I search for the pressure that gives CdPbS2 (I4/mcm) a volume per atom of 21.119 Å³ (tolerance 0.100 Å³), calculating with PBE in the unnamed code. My calculations are restricted to 0, 1.5, 3, 4.5 and 6 GPa, so the answer has to come from those runs.

The first setting I try is 0 GPa. Result: 23.206 Å³. Pressure lowers the volume per atom. With the current value too high, that points me to 1.5 GPa, and the run there gives 22.578 Å³.

Drawing a straight line through the last two results, I expect the target near 5.0 GPa. I run the closest setting, 4.5 GPa, and get 21.557 Å³. From a straight line through the last two runs the target should lie at about 5.8 GPa. At 6 GPa, the closest I can use, I get 21.130 Å³. Close enough to 21.119 Å³. I stop the search after four runs.